Target: a mean nearest-neighbour distance of 2.482 Å for ZnCd2SeS2 (Imm2), within 0.001 Å. The biaxial strain in the (010) plane is varied. Runs use PBE in VASP 6.6.1. Runs are available only at -2.4, -1.6, -0.8 and 0 %.

Run 1 at 0 % gives 2.498 Å. The value is too high, and stretching a crystal usually moves its atoms apart. So -0.8 % comes next. It gives 2.490 Å. A straight line through the two latest runs meets the target at about -1.60 %. At -1.6 %, the nearest setting, the run gives 2.482 Å. This meets the target of 2.482 Å. No further runs.